## Finding the strain along [001] under uniaxial stress that gives YAlGa2N4 (I-4) a target volume per atom

This work finds, by PET-OMAD-S calculations with UPET 0.3.1, the strain along [001] under uniaxial stress for which the volume per atom of YAlGa2N4 (I-4) equals 12.562 Å³ to within 0.004 Å³. The accessible settings are limited to -1.6, -0.8, 0, +0.8 and +1.6 %.

A first calculation at 0 % returns 12.542 Å³. The value so far is too low. Since stretching a crystal usually gives it more volume, the next run uses +0.8 % and gives 12.562 Å³. Agreement with the target of 12.562 Å³ is within the tolerance, which concludes the search after two runs.